Searching films with (10-10) faces that contain copper for a wanted surface energy

Using VASP with PBE, candidates from 16 films with (10-10) faces that contain copper are calculated one by one until the surface energy matches 1.406 J/m² within 0.060 J/m².

The table below lists the mean nearest-neighbour distance of every candidate, taken from earlier calculations.

```
candidate	crystal structure	film	mean nearest-neighbour distance (Å)
CuAuSn2(10-10)	P-3m1	7.5 Å	2.6775
Cu5W(10-10)	P6_322	3.9 Å	2.4738
Al3Cu2(10-10)	P-3m1	10.8 Å	2.4775
CuAuSb2(10-10)	P-3m1	11.3 Å	2.6795
Cu(10-10)	P6_3/mmc	4.5 Å	2.5090
TiCuSb(10-10)	P6_3/mmc	7.8 Å	2.6657
AlCu(10-10)	R-3m	4.0 Å	2.5114
TaCu(10-10)	R-3m	6.5 Å	2.6080
CuRhO2(10-10)	R-3m	4.5 Å	1.8581
NiCuTe2(10-10)	P-3m1	7.2 Å	2.5885
Al6Co2CuIr3(10-10)	P-3m1	7.3 Å	2.4768
Cu3AuSn4(10-10)	P-3m1	3.7 Å	2.6141
TiCuSn(10-10)	P6_3mc	15.3 Å	2.6706
CuSn(10-10)	NiAs type	14.2 Å	2.6062
InCuO2(10-10)	R-3m	3.9 Å	1.8721
CuSe(10-10)	NiAs type	6.7 Å	2.5163
```

In earlier results for films with (10-10) faces that contain copper, crystals with a larger mean nearest-neighbour distance mostly show a lower surface energy. That is the rule used here to select candidates.

1. The search begins with TiCuSb(10-10), whose surface energy is 0.723 J/m².
2. Too low. A smaller mean nearest-neighbour distance is needed, so Cu5W(10-10) (2.4738 Å) is next, giving 1.690 J/m².
3. Taking a straight line through the last two points, the target falls at a mean nearest-neighbour distance of about 2.5302 Å. Nearest among the rest is CuSe(10-10) at 2.5163 Å, giving 0.342 J/m².
4. Since the result is too low, we pick a crystal with a smaller mean nearest-neighbour distance, namely Al6Co2CuIr3(10-10) (2.4768 Å), and get 2.016 J/m².
5. The result is too high, so the search moves to a larger mean nearest-neighbour distance. For AlCu(10-10), with 2.5114 Å, the value is 1.104 J/m².
6. That is too low, so the next candidate should have a smaller mean nearest-neighbour distance: Al3Cu2(10-10), with 2.4775 Å. It gives 1.370 J/m².

That is within the tolerance, so this crystal is the answer, found after six runs.